At which pressure does the mean nearest-neighbour distance of MoS2 (P6_3/mmc) reach 2.3853 Å, within 0.0010 Å? We answer this with calculations using LDA in CP2K. Runs are available at 0, 2, 4 and 8 GPa and at no other settings.

Our starting point is 8 GPa, which gives 2.3645 Å. A value that is too low can be corrected with some basic physics: pressure usually brings the atoms closer together. So we move to 4 GPa. This gives 2.3744 Å. Drawing a straight line through the last two results, we expect the target near −0.4 GPa. We run at 0 GPa, the closest setting we can use, and get 2.3856 Å. That result is close enough to 2.3853 Å, and we can stop.

For reference, here are all the runs from this section, in the order they were carried out.

| pressure (GPa) | mean nearest-neighbour distance (Å) |
|---|---|
| 8 | 2.3645 |
| 4 | 2.3744 |
| 0 | 2.3856 |